This search seeks the pressure for which the lattice parameter c of RbHf2GaO6 (P4/mmm) equals 4.0175 Å within 0.0040 Å. All runs are PET-MAD-S 1.6 calculations in UPET. Only the settings 0, 2.5, 5, 7.5 and 10 GPa are available for calculation.

The search starts at 0 GPa, which gives 4.0531 Å. The search has so far given a value that is too high. We used the fact that pressure usually shortens the lattice parameters to choose the next setting. That setting is 2.5 GPa. The result is 4.0336 Å. From a straight line through the last two results, the target lies at about 4.6 GPa. The next run is at 5 GPa and gives 4.0154 Å. This is within the tolerance. The search is complete.